The question was at which share of Si replaced by P the lattice parameter c of Si3Ge (P-6m2) comes to 12.41 Å, within 0.02 Å. I answered it by calculations with PBEsol in GPAW 26.7.0. Only the settings 0, 1.85, 4.17 and 16.67 % can be run, and no values in between.

The calculation at 1.85 %, the first of the series, gave 12.73 Å. Since the value was too high and the direction was not yet known, I made a second run at 0 %, obtaining 12.78 Å. On a straight line through the two latest runs, the target falls at about 13.7 %. The run at 16.67 %, the closest available, gave 12.42 Å. As this is within the tolerance, no further runs were needed. The search took three runs in total.